This section searches for the pressure at which GaSb (I-4m2) has a mean nearest-neighbour distance of 2.8071 Å, within 0.0010 Å. The runs use PBEsol in Quantum ESPRESSO. The data set covers 0, 0.5, 1 and 1.5 GPa and no intermediate settings.

The search opens with a run at 0 GPa, which gives 2.8249 Å. It is known that pressure usually brings the atoms closer together. With the current value too high, the next setting is 0.5 GPa, and it gives 2.8177 Å. Still short of the target, though in the right direction. Going on to 1.5 GPa gives 2.8044 Å. Since the results at 0.5 GPa and 1.5 GPa bracket the target, 1 GPa is tried next and gives 2.8110 Å. Neither 1 GPa nor 1.5 GPa gives a result within the tolerance, even though these neighbouring settings enclose the target of 2.8071 Å. The better of the two is 1.5 GPa, at 2.8044 Å. A linear estimate between them puts the target at about 1.30 GPa.